From a pool of 14 crystals with the antifluorite structure, one candidate at a time is calculated with MACE-MPA-0 in MACE, with the goal of finding a minimum optical phonon frequency of 54 cm⁻¹ to within 8 cm⁻¹. For each candidate, the mean atomic mass is available in advance and is shown below.

| candidate | mean atomic mass (u) |
|---|---|
| Ti2Co | 51.6 |
| Al2Ni | 37.6 |
| Li2Te | 47.2 |
| Mg2Bi | 85.9 |
| Mg2Sn | 55.8 |
| Zn2Ge | 67.8 |
| Mg2Pb | 85.3 |
| Hg2Sn | 173.3 |
| Li2S | 15.3 |
| Mg2Si | 25.6 |
| V2Co | 53.6 |
| Rb2S | 67.7 |
| Ir2P | 138.5 |
| Ag2O | 77.2 |

For crystals with the antifluorite structure, earlier data suggest that the minimum optical phonon frequency is mostly lower where the mean atomic mass is higher, which is used to direct the search.

1. Li2Te is calculated first and gives 251 cm⁻¹.
2. The result is above the target, so Ir2P, with a higher mean atomic mass of 138.5 u, is calculated next and gives 184 cm⁻¹.
3. With the value too high, a higher mean atomic mass is sought, and Hg2Sn (173.3 u) is selected. It returns 51 cm⁻¹.

Agreement with 54 cm⁻¹ is achieved within the tolerance, identifying this crystal as the one sought.